This example shows how to search 13 crystals of space group C2/m for a Debye temperature of 486.1 K, to within 10.0 K, by calculating the Debye temperature of one candidate at a time with PET-OMat-S in UPET. Earlier calculations give the mean nearest-neighbour distance for every candidate, as shown here.

| candidate | mean nearest-neighbour distance (Å) |
|---|---|
| In2Ag3Sn2 | 2.97 |
| W6C5 | 2.16 |
| Co3Ni2Si10 | 2.31 |
| YScInN3 | 2.27 |
| TaNb4P5 | 2.52 |
| GeSn4PbTe6 | 3.13 |
| ScAlSb2O6 | 1.97 |
| V3CrO8 | 1.93 |
| Fe5Ni | 2.46 |
| HfW2Si6 | 2.64 |
| MnFeCo2 | 2.45 |
| FeCo2Pt3 | 2.66 |
| SiSn | 2.50 |

Earlier results for crystals of space group C2/m show that those with a larger mean nearest-neighbour distance mostly have a lower Debye temperature. We use this to guide our choice. We begin with MnFeCo2, which gives a Debye temperature of 459.5 K. Since the value is too low, we look for a smaller mean nearest-neighbour distance. Co3Ni2Si10 has 2.31 Å, and its result is 474.1 K. The last two results define a straight line that reaches the target at a mean nearest-neighbour distance of about 2.19 Å. W6C5, with 2.16 Å, is the closest of the remaining crystals, and it gives 491.7 K. That is close enough to the target of 486.1 K, so the search ends with this crystal.